Finding a target change in volume per atom among gallium-doped crystals

Goal: which of 8 gallium-doped crystals has a change in volume per atom of −0.83 %, within 0.08 %? Change in volume per atom calculated one candidate at a time, with PBEsol in VASP 6.6.1. Each candidate already has a calculated distance to the site's neighbours. The values are below.

```
candidate   crystal structure                                                             defect  mean distance to neighbours (Å)
Mg2SiGeN4                P2_1                                         Ga-doped, cell of 32 atoms                            1.922
Hf2ZnCuSi4              P-4m2                                         Ga-doped, cell of 32 atoms                            2.558
SiGe2SnO8                C2/m                                         Ga-doped, cell of 48 atoms                            1.969
CsRbSnI6                F-43m                                         Ga-doped, cell of 36 atoms                            2.775
CoGe                    P2_13                                         Ga-doped, cell of 32 atoms                            2.631
CoSi2                  I4/mmm  Ga-doped, +1% biaxial strain in the (001) plane, cell of 24 atoms                            2.367
Si3Ge2SnN8                 Pm                                         Ga-doped, cell of 28 atoms                            1.894
TaSi2                  P6_222                                         Ga-doped, cell of 27 atoms                            2.853
```

Among gallium-doped crystals, earlier results link a larger distance to the site's neighbours to a smaller change in volume per atom in most cases. The choice follows this.

Ga-doped Mg2SiGeN4 first. Result: 1.95 %. The value is too high. With a larger distance to the site's neighbours of 2.775 Å, Ga-doped CsRbSnI6 is next and gives −1.86 %. Linear estimate: distance to the site's neighbours near 2.544 Å. Nearest remaining candidate is Ga-doped Hf2ZnCuSi4, at 2.558 Å. Got 0.20 %. Linear estimate for distance to the site's neighbours: 2.667 Å. Ga-doped CoGe is closest among those left, with 2.631 Å. Value −0.02 %. Search stopped. The results so far and the search rule say the wanted crystal should have a distance to the site's neighbours between 2.631 Å and 2.775 Å. No untried candidate falls in that range. Closest result: Ga-doped CoGe, with −0.02 %.